Finding the strain along [0001] under uniaxial stress that gives SiSnC2 (P3m1) its desired minimum direct gap

Calculations with HSE06@PBE, performed in GPAW, are used to locate the strain along [0001] under uniaxial stress at which SiSnC2 (P3m1) has a minimum direct gap of 2.91 eV, within 0.02 eV. The geometries were not optimised in these calculations but taken from an earlier relaxation with PBEsol. Calculations are available only at the following settings: -3, -2, -1 and 0 %.

Starting at 0 % gives a value of 2.62 eV. Since the first run already used an extreme setting and its result came out too low, there was no choice about the direction of the next step. That step was -1 %, with a result of 2.77 eV.

Drawing a straight line through the last two points places the target near -1.9 %. The run is made at -2 %, the nearest possible setting, and returns 2.91 eV. That is close enough to the target of 2.91 eV, so the search stops after three runs.